Which of 11 point defects in crystals that contain lead has a defect formation energy of 2.219 eV, within 0.200 eV? To find out, the defect formation energy is calculated for one candidate at a time with PBEsol in the unnamed plane-wave code. Before the search begins, it helps to recall the outward shift of the neighbours of each candidate, which earlier calculations have already provided. These values are given in the following table.

```
candidate   crystal structure                                                      defect  mean outward shift of neighbours (Å)
Pb7TeSe5S                 R3m                  Pb vacancy (site 5 of 7), cell of 41 atoms                                 0.069
PbCl2                    Pnma                                Pb vacancy, cell of 23 atoms                                −0.112
Ag5Pb2O6                P-31m           Pb-on-Ag antisite (3-fold site), cell of 26 atoms                                −0.040
Ba2ScPbO6               Fm-3m                                Ba vacancy, cell of 29 atoms                                 0.107
MgPb5Se4S2                P-1  Se-on-Pb antisite (next to 2 S and 4 Se), cell of 36 atoms                                −0.005
Si5Ge5Pb2                P3m1                  Ge vacancy (site 3 of 5), cell of 35 atoms                                −0.480
Ti3PbO8                  Cmmm         O vacancy (next to 1 Pb and 2 Ti), cell of 23 atoms                                −0.043
ZnPdRuPb                 P4mm                         Zn-on-Pb antisite, cell of 32 atoms                                −0.063
MgPbTeSe                  R3m                         Te-on-Pb antisite, cell of 28 atoms                                 0.026
MoPbO4                 I4_1/a                                Pb vacancy, cell of 23 atoms                                 0.228
SnPb4Se5                 R-3m           Sn-on-Se antisite (site 2 of 3), cell of 30 atoms                                 0.013
```

Among point defects in crystals that contain lead, a larger outward shift of the neighbours has mostly gone together with a higher defect formation energy in earlier results, and the search uses this to decide which candidate to try. For the first candidate, the Te-on-Pb antisite in MgPbTeSe, the defect formation energy is found to be 1.892 eV. That result is too low, so a crystal with a larger outward shift of the neighbours comes next: the Pb vacancy in Pb7TeSe5S, whose outward shift of the neighbours is 0.069 Å. It gives 2.134 eV. With that, the search is over, since this crystal matches the target within the tolerance after two runs.